Which of these 9 films with (010) faces that contain tungsten has a surface energy of 2.609 J/m², within 0.060 J/m²? We'll check them one by one, using MACE-MPA-0 in MACE.

The table below shows the mean nearest-neighbour distance for each candidate. We have these from earlier calculations.

```
candidate       crystal structure   film  mean nearest-neighbour distance (Å)
TaWSi2Ge2(010)               Amm2  4.6 Å                                 2.58
VWSi3Ge(010)                 Amm2  4.5 Å                                 2.51
Ag2W3(010)                   Fmmm  4.4 Å                                 2.68
Nb2W3(010)                   Fmmm  4.5 Å                                 2.65
VW2Si6(010)                  C2/m  6.7 Å                                 2.53
WSiGe(010)                     Cm  9.2 Å                                 2.58
TaW(010)                     Imma  9.1 Å                                 2.74
W2Mo(010)                    Cmmm  4.8 Å                                 2.66
WMo(010)                     Cmme  8.9 Å                                 2.69
```

We look at earlier results for films with (010) faces that contain tungsten. Those with a larger mean nearest-neighbour distance mostly show a higher surface energy. So we choose with that in mind.

The first run is WMo(010), and it gives 3.039 J/m².

That's above the target. We go for a smaller mean nearest-neighbour distance: Nb2W3(010), with 2.65 Å. Result: 2.639 J/m².

So this is the crystal we were looking for.